Tuning the volume per atom of MgFeO2 (R-3m) by varying the biaxial strain in the (0001) plane

At which biaxial strain in the (0001) plane does the volume per atom of MgFeO2 (R-3m) come to 9.374 Å³, within 0.020 Å³? We answered this with PBEsol calculations in GPAW 26.7.0. Only -1.6, -0.8, 0, +0.8 and +1.6 % are available as settings for the runs.

The first run, at 0 %, gives 9.464 Å³. It is known that stretching a crystal usually gives it more volume. The result so far was too high, so the next setting was -1.6 %. This gave 9.277 Å³. A straight line through the last two runs reaches the target at about -0.77 %. The nearest available setting is -0.8 %, which gives 9.371 Å³. The target was 9.374 Å³, and this result is within the tolerance. The search ended after three runs.